Screening crystals that contain sulfur for a target minimum direct gap

The aim is to find which of 11 crystals that contain sulfur has a minimum direct gap of 1.37 eV, to within 0.10 eV. The minimum direct gap is calculated for one candidate at a time with B3PW91 in PySCF. The geometries come from an earlier relaxation with PBEsol. Known values of mean atomic mass for the candidates are as follows.

\begin{tabular}{lr}
\hline
candidate & mean atomic mass (u) \\
\hline
K2BaS2 (P-3m1) & 55.9 \\
Ba2SeS (P4/mmm) & 96.4 \\
CdZnS2 (P3m1) & 60.5 \\
Cd4Te2SeS (Pm) & 102.0 \\
HgS (zinc blende) & 116.3 \\
Ge2TeS (Cm) & 76.2 \\
Cu3TeS3Cl (R3m) & 56.2 \\
KNbS3 (R3m) & 45.6 \\
Cd2TeS (P3m1) & 96.1 \\
CdHgS2 (P6\_3mc) & 94.3 \\
Rb2S (antifluorite) & 67.7 \\
\hline
\end{tabular}

Among crystals that contain sulfur, a higher mean atomic mass has mostly gone with a smaller minimum direct gap in earlier results. The search uses this to pick the next candidate.

First, Cu3TeS3Cl is calculated: 1.95 eV. Too high, so CdZnS2 is chosen next for its higher mean atomic mass of 60.5 u. Its result is 2.68 eV. For CdZnS2 the result moves away from the target, which shows that the mean atomic mass does not decide everything. As the result is too high, the search moves to a higher mean atomic mass, choosing Ge2TeS (76.2 u). This gives 1.32 eV. This is the crystal that matches 1.37 eV, so the search finishes here.